Using rigid-ion Morse in LAMMPS 22 Jul 2025, I looked for the pressure at which the density of Al2O3 (R-3c) equals 4.27 g/cm³ to within 0.01 g/cm³. I could only run the calculations at 0, 5, 10 and 15 GPa, so the answer has to come from those settings.

I began with 5 GPa, which gives 4.13 g/cm³. So far the value was too low. It is well established that pressure raises the density, so the next setting to try was 15 GPa, and it gave 4.27 g/cm³. That result lies within the tolerance, so two runs were all it took.